**Electron affinity search among films that contain indium**

Which of 13 films that contain indium has an electron affinity of 4.19 eV within 0.05 eV? Candidates calculated in turn with r2SCAN using VASP.

Earlier calculations give the following band gap for the candidates.

\begin{tabular}{lrrr}
\hline
candidate & crystal structure & film & band gap (eV) \\
\hline
GaIn2AsP2(010) & Cc & 12.3 Å & 1.4 \\
In3Sb2As(100) & I-4m2 & 9.0 Å & 0.9 \\
ScIn2Cu3O6(010) & C2/m & 14.8 Å & 0.8 \\
In3P2N(11-20) & P3m1 & 3.9 Å & 1.9 \\
GaInSb2(100) & Pmn2\_1 & 6.7 Å & 0.5 \\
YSc2InN4(100) & I4/mmm & 11.6 Å & 1.4 \\
AlInCu2O4(10-10) & P-3m1 & 8.0 Å & 0.7 \\
AlIn2SbAs2(010) & Imm2 & 4.3 Å & 1.3 \\
InCd2CuS4(100) & I-42m & 8.5 Å & 1.1 \\
Al2In2P3N(11-20) & P3m1 & 5.8 Å & 1.3 \\
AlInBSb3(010) & Cm & 6.2 Å & 0.3 \\
InI(001) & Cmcm & 4.7 Å & 2.3 \\
ScInN2(11-20) & R-3m & 14.8 Å & 0.8 \\
\hline
\end{tabular}

Among films that contain indium, those with a larger band gap have mostly had a smaller electron affinity in earlier results, so the search uses band gap as a guide.

The first candidate, AlInBSb3(010), gives 4.65 eV.

Above target. The next candidate, ScIn2Cu3O6(010), has a larger band gap of 0.8 eV and returns 3.46 eV.

Linear estimate: band gap about 0.5 eV. Closest remaining candidate GaInSb2(100) (0.5 eV): 4.39 eV.

A line through the last two points gives band gap near 0.6 eV. AlInCu2O4(10-10), at 0.7 eV, is nearest. Result 4.18 eV.

This is the crystal sought. Search closed.